### SiC (P6_3mc): finding the strain along [0001] under uniaxial stress that gives a chosen isotopically pure lattice thermal conductivity at 300 K

We seek the strain along [0001] under uniaxial stress at which the isotopically pure lattice thermal conductivity at 300 K of SiC (P6_3mc) comes to 396.3 W/(m K), within 3.0 W/(m K). Each run is a calculation with PBEsol in VASP. The settings open to calculation are -0.8, 0, +0.8 and +1.6 %.

We begin at 0 %. The result is 404.7 W/(m K). This is too high. One run does not show which way to go, so a second run follows at +0.8 %. It gives 387.4 W/(m K). Between the neighbouring settings 0 % and +0.8 %, the result passes the target of 396.3 W/(m K). Neither setting comes within the tolerance. The closest value belongs to 0 % and is 404.7 W/(m K). An estimate by straight-line interpolation gives about +0.39 % for the target.